This entry searches 11 crystals of space group Cm for an effective hole mass of 0.47 mₑ. A deviation of 0.04 mₑ is accepted. Each candidate is calculated in turn with SCAN in VASP 6.6.1. The structures used here come from an earlier relaxation with PBEsol.

Earlier calculations give the minimum direct gap of each candidate. The table lists these values.

| candidate | minimum direct gap (eV) |
|---|---|
| Al2GaIn2Sb5 | 0.5 |
| ScAl2In3N6 | 1.7 |
| Ta2NbVO10 | 1.5 |
| GaInAsP | 0.4 |
| MgZn3Se4 | 2.1 |
| Al2GaIn2P5 | 2.1 |
| Al2BAsN4 | 2.0 |
| AlGa3In2N6 | 1.3 |
| LuAlGa2O6 | 3.8 |
| Al6Sb5As | 1.2 |
| ScIn3B2N6 | 0.7 |

Among crystals of space group Cm, a larger minimum direct gap mostly goes with a larger effective hole mass. This rule comes from earlier results. It is used to pick the next candidate.

Candidate one is Al2BAsN4. The calculated value is 1.02 mₑ. The value is too high. The search moves to a smaller minimum direct gap. For AlGa3In2N6, with 1.3 eV, the result is 0.47 mₑ. This is the crystal sought. The search stops after two runs.